# Determination of the pressure that sets the change in volume per atom of Sb (R-3m)

This search looks for the pressure that gives Sb (R-3m) a change in volume per atom of -6.396 %, allowing 0.300 %. All runs are done in VASP with PBEsol. The settings at which a run can be performed are 1, 2, 3 and 4 GPa, and no intermediate values are available.

Run 1 is made at 4 GPa. Result: -7.262 %.

The first run used the outermost setting and gave a value that is too low. Only settings on one side remain, so the next run uses 2 GPa. It gives -3.888 %.

The results at 2 GPa and 4 GPa bracket the target. The next run, at 3 GPa, gives -5.583 %.

The search stops here without success. -6.396 % falls between the results for 3 GPa and 4 GPa, which are adjacent settings, and neither comes within the tolerance. The nearest value, -5.583 %, belongs to 3 GPa. Interpolating linearly gives about 3.5 GPa for the target.

The following table records each run in the sequence in which it was performed.

| pressure (GPa) | change in volume (%) |
|---|---|
| 4 | -7.262 |
| 2 | -3.888 |
| 3 | -5.583 |